This section follows a search for the biaxial strain in the (0001) plane at which the mean nearest-neighbour distance of Al2AsP (R3m) equals 2.4041 Å within 0.0020 Å, using PBEsol in VASP. The calculations can only be run at the following settings: -3, -1.5, 0, +1.5 and +3 %.

The search begins at 0 %, where the value is 2.3927 Å. Our current result is too low. We know from physics that stretching a crystal usually moves its atoms apart. This points to +1.5 % as the next setting, and the calculation gives 2.4052 Å. This is within the tolerance of the target, so the search ends here. Interpolating between the calculated points gives about +1.37 % as the setting for exactly 2.4041 Å.